# Matching a target density within crystals that contain boron

To find a density of 12.6 g/cm³ within 0.4 g/cm³ among 15 crystals that contain boron, candidates are calculated one at a time with MACE-MPA-0 in MACE 0.3.16.

The mean atomic mass of each candidate is already known:

| candidate | structure | mean atomic mass (u) |
|---|---|---|
| B2SbN3 | Cm | 31 |
| Lu2Co3Ru3B4 | Cmmm | 73 |
| Al3BSb2As2 | Amm2 | 61 |
| FeBO3 | R-3c | 23 |
| Ti2AlB | P6_3/mmc | 33 |
| ZrB | rock salt | 51 |
| ScB3N4 | P-43m | 17 |
| SrCaLi8B4O12 | P2/m | 16 |
| Os2B3C | Pmn2_1 | 71 |
| AlIn2B5N8 | P3m1 | 26 |
| VB2 | P6_3/mmc | 24 |
| Mn3W3B4 | Amm2 | 76 |
| AuBS2 | I-42d | 68 |
| TaVB4 | Pmma | 46 |
| Sc5B2N7 | C2/m | 25 |

Among crystals that contain boron, a higher mean atomic mass has mostly gone with a higher density in earlier results. The choice is guided by this.

First, AlIn2B5N8 is calculated, giving 5.1 g/cm³. The value falls short of the target, so Lu2Co3Ru3B4, with a higher mean atomic mass of 73 u, comes next and gives 10.1 g/cm³. Since the result is too low, we turn to a higher mean atomic mass and take Mn3W3B4 (76 u). It gives 12.6 g/cm³. The search therefore ends here, with this crystal as the one sought.